The question addressed here is at which biaxial strain in the (0001) plane the strain normal to the plane of Ge2TeS (R3m) reaches 0.675 %, within 0.200 %, and it is answered by PBEsol calculations in GPAW 26.7.0. Calculations are available only at -1.5, -0.75, +0.75 and +1.5 %, so the answer can be given only in terms of these settings.

The search begins at +1.5 %, where the calculation yields -1.554 %.
It is established that a crystal that is stretched in a plane usually gets thinner across it. As the value found up to this point is too low, the search continued at +0.75 %, where the calculation gave -0.782 %.
A straight line through the last two runs reaches the target at about -0.67 %. The nearest available setting is -0.75 %, which gives 0.784 %.
The result is thus within the tolerance, which concludes the search after three runs.